We ask which of 13 crystals that contain magnesium has a longitudinal speed of sound of 3.908 km/s, within 0.100 km/s. The longitudinal speed of sound is calculated with PET-OMat-S in UPET 0.3.1, one candidate at a time.

Each candidate's mean atomic mass, known beforehand, appears in the table below.

```
candidate    structure  mean atomic mass (u)
KMgP            P4/nmm                    31
MgSn2Se2S        P-3m1                    75
MgMnTeSe            Cm                    71
MgCuP         P6_3/mmc                    40
MgZn2HgTe4          Cm                   108
MgMn6Ge3Sn3      P-6m2                    71
MgPb3            P-6m2                   161
Ba2MgTeO6        Fm-3m                    52
CaMg2         P6_3/mmc                    30
Mg2Be2TeSe3        R3m                    54
Mg3Zn3Se4S2     Pmn2_1                    54
MgHgTe2          I-42d                   120
MgMnS2            C2/m                    36
```

Within crystals that contain magnesium, earlier results link a higher mean atomic mass to a lower longitudinal speed of sound in most cases, which offers a guide for the search.

The first candidate is MgMnS2, and its longitudinal speed of sound comes out as 6.035 km/s. Being above the target, this result leads us to MgZn2HgTe4, which has a higher mean atomic mass of 108 u. The calculation returns 3.280 km/s. Since the value is too low, we move to a crystal with a lower mean atomic mass, namely MgSn2Se2S at 75 u. Its result is 4.223 km/s. Taken together, the results so far and the rule that guided the search place the wanted crystal at a mean atomic mass between 75 u and 108 u. None of the untried candidates falls in that range, so the search ends here without a match. The closest result came from MgSn2Se2S, with 4.223 km/s.